Screening films with (110) faces that contain oxygen for a target ionisation energy

Among 9 films with (110) faces that contain oxygen, the aim is to find one with an ionisation energy of 7.13 eV, within 0.10 eV. The ionisation energy is calculated with LDA in CP2K, one candidate at a time. The atomic positions and cell shapes had been optimised with PBEsol in advance. Previous calculations have determined the band gap of all candidates. The table gives these results.

```
candidate,crystal structure,film,band gap (eV)
Si2N2O(110),Cmc2_1,9.4 Å,3.867
Sc2Si2O7(110),C2/m,15.2 Å,3.978
MgZn2O3(110),–,"9 Å, Mg at the surface",0.680
Si4AsN3O2(110),–,"9 Å, As at the surface",0.829
KTi2AlO6(110),Amm2,4.3 Å,3.146
Si4PN3O2(110),–,"9 Å, P at the surface",1.827
Si4SbN3O2(110),–,"9 Å, Sb at the surface",0.624
Al2O3(110),C2/m,5.7 Å,3.852
La2YCu3O6(110),C2/m,7.2 Å,2.331
```

The choice among candidates rests on a trend seen earlier for films with (110) faces that contain oxygen. There, a higher ionisation energy mostly accompanies a larger band gap.

The calculation begins with Si4AsN3O2(110) and yields 5.53 eV. Too low a value calls for a larger band gap. The candidate La2YCu3O6(110), with 2.331 eV, is calculated next and gives 4.37 eV. The rule of thumb fails for La2YCu3O6(110), whose result lies further from the target. Other factors besides the band gap must play a role. The search proceeds. Since the result is too low, a candidate with a larger band gap is chosen. Si2N2O(110) has a band gap of 3.867 eV and gives 7.17 eV. This crystal is therefore the one sought, and the search ends.